The aim is a crystal with a density of states near the Fermi level of 0.45 states/eV per atom, within 0.04 states/eV per atom, chosen from 10 crystals that contain tungsten. Candidates are calculated one by one with PBE in FLEUR MaX-R8.1. I already know the mean atomic mass of all candidates. Here it is:

| candidate | mean atomic mass (u) |
|---|---|
| Co3W (Cu3Au type) | 90.16 |
| Nb4WC2N3 (P-6m2) | 62.15 |
| NiIrW2 (Pmm2) | 154.65 |
| NbW (R-3m) | 138.37 |
| TiW (CsCl type) | 115.85 |
| NbWMo (Fmm2) | 124.23 |
| TaW2Si6 (C2/m) | 79.68 |
| FeWB8 (C2/m) | 32.62 |
| WMoSiC (Pmm2) | 79.97 |
| Co3Ru3WMo (Pm) | 94.97 |

Earlier results for crystals that contain tungsten show that those with a higher mean atomic mass mostly have a higher density of states near the Fermi level. I use this to guide my choice.

My first choice is NbW, with a result of 1.16 states/eV per atom. That is too high, so I turn to a crystal with a lower mean atomic mass: WMoSiC, at 79.97 u. It gives 0.47 states/eV per atom. That meets the target 0.45 states/eV per atom within the tolerance, so the search ends with this crystal.